## Tuning the density of Cd2AsCl (R3m) by biaxial strain in the (0001) plane

Aim of this experiment: find the biaxial strain in the (0001) plane that brings the density of Cd2AsCl (R3m) to 4.83 g/cm³ (tolerance 0.01 g/cm³). Method: PBEsol, as implemented in VASP. Keep in mind that calculations are possible at 0, +0.8, +1.6 and +2.4 % and at no other settings.

The first run, at +0.8 %, gives 4.79 g/cm³.

Known from physics: stretching a crystal usually lowers its density. With the current value too low, the search moves to 0 % and obtains 4.83 g/cm³. Since this value is within the tolerance, we stop here, after two runs.